Problem: which of the 9 crystals of three elements has a formation energy of −1.927 eV/atom, to within 0.070 eV/atom? The formation energy is calculated with HSE06 in VASP, one candidate at a time. For every candidate the mean atomic mass is known in advance:

| candidate | structure | mean atomic mass (u) |
|---|---|---|
| HgPbTe2 | P-4m2 | 165.75 |
| TiNiGe | half-Heusler | 59.73 |
| Li2SnTe3 | Cm | 85.90 |
| Ca3SnSe4 | Pm-3m | 69.35 |
| SrGeO3 | cubic perovskite | 41.65 |
| MgSiSb2 | I-42d | 73.98 |
| NaGaO2 | R-3m | 31.18 |
| AgGaS2 | P3m1 | 60.43 |
| Ga8Sb7P | P3m1 | 90.07 |

In earlier results for crystals of three elements, the mean atomic mass and formation energy mostly rise together, a higher mean atomic mass going with a higher formation energy. This shapes the choice. Candidate 1 is HgPbTe2, with a formation energy of −0.219 eV/atom. Since the value exceeds the target, we choose a lower mean atomic mass: Li2SnTe3 (85.90 u), which gives −0.594 eV/atom. Above target, so the next candidate has a lower mean atomic mass. This is NaGaO2, at 31.18 u, giving −1.922 eV/atom. That matches the target within the tolerance, and the search is complete after three runs.